Among 11 crystals of two elements, we look for one whose refractive index equals 1.550 to within 0.060. The refractive index is calculated with PBE in Quantum ESPRESSO 7.5, one candidate after another.

From earlier calculations we already know the band gap of each candidate, as listed in the following table.

```json
[
  {"candidate": "SrSe", "structure": "rock salt", "band gap (eV)": 2.3},
  {"candidate": "TiO2", "structure": "rutile", "band gap (eV)": 1.9},
  {"candidate": "SiO2", "structure": "P3_121", "band gap (eV)": 5.7},
  {"candidate": "LiCl", "structure": "NiAs type", "band gap (eV)": 6.2},
  {"candidate": "LuF3", "structure": "ReO3 type", "band gap (eV)": 7.3},
  {"candidate": "ZrO2", "structure": "fluorite", "band gap (eV)": 3.3},
  {"candidate": "Li2S", "structure": "antifluorite", "band gap (eV)": 3.4},
  {"candidate": "AlAs", "structure": "zinc blende", "band gap (eV)": 1.5},
  {"candidate": "RbF", "structure": "P6_3/mmc", "band gap (eV)": 4.9},
  {"candidate": "NaF", "structure": "rock salt", "band gap (eV)": 6.0},
  {"candidate": "BeF2", "structure": "P6_222", "band gap (eV)": 8.1}
]
```

For crystals of two elements, earlier results suggest that the band gap and the refractive index tend to move in opposite directions: a larger band gap mostly comes with a lower refractive index. This helps us choose among the candidates. We start with Li2S, whose refractive index comes out as 1.968. This is too high, so a crystal with a larger band gap is chosen next: SiO2, with a band gap of 5.7 eV. It gives 1.552. The result lies close enough to the target of 1.550, and this crystal is therefore the one sought.